The task was to determine the pressure that brings the minimum direct gap of GaAlAs2 (P3m1) to 1.44 eV within 0.02 eV. I used r2SCAN in VASP 6.6.1 for this. The calculations can only be carried out at 0, 2, 4 and 8 GPa, so the answer is limited to these settings.

The calculation at 0 GPa, the first of the series, gave 1.19 eV. 2 GPa was tried next, because the first run, made at the end of the range of settings, gave a value that was too low and left candidates on one side only. It gave 1.32 eV. On a straight line through the two latest runs, the target falls at about 3.8 GPa. The run at 4 GPa, the closest available, gave 1.44 eV. As this is within the tolerance, no further runs were needed. The search took three runs in total.